## Picking one of the sheets that contain gallium by its ionisation energy

The target is an ionisation energy of 5.895 eV, with a tolerance of 0.060 eV. There are 9 sheets that contain gallium to choose from. We calculate them one at a time, with HSE06 in VASP 6.6.1. Before these calculations, the structures were relaxed. The method used for that step was PBE+D3(BJ).

Earlier calculations give the band gap of each candidate. The table below lists these values.

| candidate | form | band gap (eV) |
|---|---|---|
| Ga5InTe6 | single layer | 2.031 |
| Ga2SeS | 2 layers | 2.630 |
| GaTe | 3 layers | 1.175 |
| GaSe | 2 layers | 2.374 |
| GaInTe2 | single layer | 2.195 |
| GaGeTe | 2 layers | 1.147 |
| GaInSeS | single layer | 2.278 |
| GaCuBr4 | 2 layers | 1.628 |
| GaS | single layer | 3.362 |

The band gap is a good guide here. For sheets that contain gallium, earlier results show that a larger band gap mostly means a higher ionisation energy. We choose candidates with this in mind. First we calculate Ga2SeS. The result is 6.096 eV. This result is too high. So we pick a crystal with a smaller band gap. We choose GaSe, whose band gap is 2.374 eV. It gives 5.929 eV. That is a match. The crystal meets the target of 5.895 eV, and the search ends after two runs.